A search over biaxial strain in the (001) plane for a given strain normal to the plane in SiGe6Sn (Cm)

The aim here is a strain normal to the plane of -1.42 % for SiGe6Sn (Cm), accurate to 0.30 %, and the setting to vary is the biaxial strain in the (001) plane. All runs use GFN1-xTB in tblite. The calculations are limited to a fixed set of settings, namely -3, -1.5, +1.5 and +3 %, and no values in between are available.

A first run at -3 % yields 3.04 %. The value so far is too high. Since a crystal that is stretched in a plane usually gets thinner across it, the next setting should lie on the side this indicates, and so we take -1.5 %, which gives 1.50 %. From a linear estimate based on the last two runs, the target should lie near +1.3 %. The run at +1.5 %, as close as the settings allow, gives -1.49 %. With this the target of -1.42 % is reached within the tolerance, and the search ends after three runs.